# Finding the pressure that gives ScInN2 (R-3m) a prescribed minimum direct gap

The question to be answered is at which pressure the minimum direct gap of ScInN2 (R-3m) reaches 2.719 eV, within 0.020 eV. It is answered by calculations with LDA in CP2K 2026.2. All structures used here had been relaxed beforehand, with PBEsol. Calculations can be carried out at the following settings only: 0, 2, 4 and 8 GPa.

First, the calculation is carried out at 0 GPa. The result is 2.591 eV. A result that is too low was obtained at the extreme setting used first. Hence only the settings on the remaining side need be considered. With 2 GPa, the value 2.674 eV is found. A straight line through the last two runs reaches the target at about 3.1 GPa. The nearest available setting is 4 GPa, which gives 2.753 eV. The search is ended without success. Although 2.719 eV is bracketed by the results for 2 GPa and 4 GPa, both lie outside the tolerance. The best available setting is 4 GPa, with 2.753 eV, while interpolation suggests that the target would be reached at about 3.1 GPa.